### Ni2Cu3 (C2/m) with the biaxial strain in the (001) plane varied to match a required volume per atom

For Ni2Cu3 (C2/m), the question was which biaxial strain in the (001) plane would bring the volume per atom to 11.582 Å³, within 0.030 Å³. Runs with EAM in LAMMPS 22 Jul 2025 were made to settle it. Only -2.4, -1.2, 0, +1.2 and +2.4 % were open to calculation, so the answer had to be chosen from among these values.

A first run was made at +1.2 %. It gave 11.764 Å³.
At this stage the value was too high. It is known that stretching a crystal usually gives it more volume. The search therefore continued with -1.2 %, and the result was 11.501 Å³.
The linear estimate from the last two runs was about -0.5 %. The closest setting available was 0 %, and it gave 11.633 Å³.
The search stopped at the neighbouring settings -1.2 % and 0 %. Their results enclosed the target of 11.582 Å³, yet neither came within the tolerance. Of the two, 0 % came closer, giving 11.633 Å³. Interpolating in a straight line gave an estimate of about -0.5 %.